The share of S replaced by Se that gives Cd3CoS4 (Amm2) a chosen lattice parameter b

At which share of S replaced by Se does the lattice parameter b of Cd3CoS4 (Amm2) reach 8.267 Å? A deviation of 0.020 Å is allowed. The runs use PET-OMat-S in UPET 0.3.1. The settings at which a calculation may be performed are restricted to 0, 25, 50, 75 and 100 %.

The first run is at 100 %. It gives 8.545 Å. The first value was too high. It came from a setting at the end of the range. Every other setting lies on the same side. We try 75 % and get 8.465 Å. The direction was right. The step was too short. So 50 % is next, and it gives 8.327 Å. The last step went the right way but not far enough. So the next run is further on, at 25 %. It gives 8.257 Å. The target is 8.267 Å, and this is within the tolerance. We stop here. Exactly 8.267 Å lies at about 28.6 %. This follows from interpolating between the runs.